Which of 9 crystals that contain palladium has a longitudinal speed of sound of 3.738 km/s, within 0.070 km/s? We calculate the longitudinal speed of sound for one candidate at a time, with PET-OMat-S in UPET.

Known mean atomic masses of the candidates:

```
candidate         mean atomic mass (u)
PdPtGe (I-4m2)                   124.7
KEuZn5Pd5 (Cmm2)                  87.5
PdRuSi2 (P4/mmm)                  65.9
Ni3Pd3Sn2 (Pmm2)                  91.6
PdPtSi2 (P4/mmm)                  89.4
NiPdSi2 (Pmmn)                    55.3
InCuAgPd (P3m1)                   98.2
NiPdGe2 (P2_1/m)                  77.6
ZrPdTe4 (P-3m1)                  118.0
```

Earlier results show that for crystals that contain palladium the mean atomic mass and the longitudinal speed of sound mostly move in opposite directions: a higher mean atomic mass, a lower longitudinal speed of sound. The choice follows this rule.

PdRuSi2 comes first and gives 5.417 km/s.

Since the value is too high, we pick InCuAgPd, whose mean atomic mass is higher at 98.2 u. The result is 3.608 km/s.

Linear estimate from the last two results: mean atomic mass about 95.9 u. Nearest remaining: Ni3Pd3Sn2, with 91.6 u, giving 4.502 km/s.

With all three runs done, the search has not reached its target of 3.738 km/s. The mean atomic mass sought should fall between 91.6 u and 98.2 u, as the results and the search rule indicate, but the untried candidates all lie outside that range. The closest value, 3.608 km/s, belongs to InCuAgPd.